My question here is which of 16 crystals of two elements reaches a maximum zone-centre phonon frequency without LO shift of 767.5 cm⁻¹, with a tolerance of 20.0 cm⁻¹. I answered it by calculating candidates one after another with MACE-MPA-0 in MACE. Earlier calculations provide the mean nearest-neighbour distance of every candidate, and I collect them here.

```
candidate    structure  mean nearest-neighbour distance (Å)
Co3Ag       Cu3Au type                                 2.61
NbN          rock salt                                 2.23
MgTe            P6_422                                 2.84
CuSe          P4_2/mmc                                 2.42
GaBi       zinc blende                                 2.76
Cd2Bi         P6_3/mmc                                 3.15
AlPt              R-3m                                 2.63
PtSe          P4_2/mmc                                 2.47
VAu             P4/nmm                                 2.63
Cs3Sr       Cu3Au type                                 5.14
Co4Pd             Immm                                 2.44
CoCu           WC type                                 2.50
MgO2              Pa-3                                 1.72
Fe4Ni             I4/m                                 2.47
Ta8C5             R-3m                                 2.18
Pt3Ru2            R-3m                                 2.69
```

For crystals of two elements, previous results indicate that the maximum zone-centre phonon frequency without LO shift is mostly lower when the mean nearest-neighbour distance is larger. This tells me which candidate to take next.

A first calculation, for CoCu, gives 245.2 cm⁻¹.

The result is below the target. Moving to a smaller mean nearest-neighbour distance, I took Ta8C5, at 2.18 Å, which gives 676.8 cm⁻¹.

As the value is too low, I went on to MgO2, whose mean nearest-neighbour distance of 1.72 Å is smaller. The calculation gives 763.5 cm⁻¹.

With this, I have found the crystal sought. The search took three runs.